Runs with PBEsol in the unnamed code search for the pressure that brings the lattice parameter b of SiO2 (C222_1) to 8.5780 Å, within 0.0100 Å. At 0, 1.5, 3 and 4.5 GPa a run is possible, and at no other setting.

At 0 GPa, the first result is 8.8401 Å.

So far the result is too high, and pressure usually shortens the lattice parameters. That points to 1.5 GPa, which gives 8.7403 Å.

Drawing a straight line through the last two results puts the target at about 3.9 GPa. The run at 4.5 GPa, the nearest setting, gives 8.5778 Å.

This lies within the tolerance. Done in three runs.